### Target formation energy among crystals that contain rhenium

Goal: a formation energy of −2.79 eV/atom ± 0.09 eV/atom among 11 crystals that contain rhenium. Candidates are calculated one by one (PBEsol, GPAW 26.7.0).

The mean atomic mass, already known, is listed for each candidate:

| candidate | structure | mean atomic mass (u) |
|---|---|---|
| GaHgRe2 | P4/mmm | 160.68 |
| ZrRe2 | P6_3/mmc | 154.55 |
| BaReF6 | R-3m | 54.69 |
| AlCuRe2 | Pmmm | 115.74 |
| BaReO3 | P6_3/mmc | 74.31 |
| VAlRe2 | F-43m | 112.59 |
| LuAlNiRe | F-43m | 111.71 |
| LaZn2Re | P4/mmm | 113.97 |
| Mn5Pt2Re | Amm2 | 106.38 |
| NbReSi2Ge2 | Cm | 80.09 |
| ReB2 | P6_3/mmc | 69.28 |

Earlier results for crystals that contain rhenium show that those with a higher mean atomic mass mostly have a higher formation energy. This guides the choice.

The first run, for GaHgRe2, gives 0.65 eV/atom.

To come down, the search turns to a lower mean atomic mass: BaReF6 (mean atomic mass 54.69 u) yields −2.77 eV/atom.

This matches −2.79 eV/atom within the tolerance, so this crystal is the one looked for.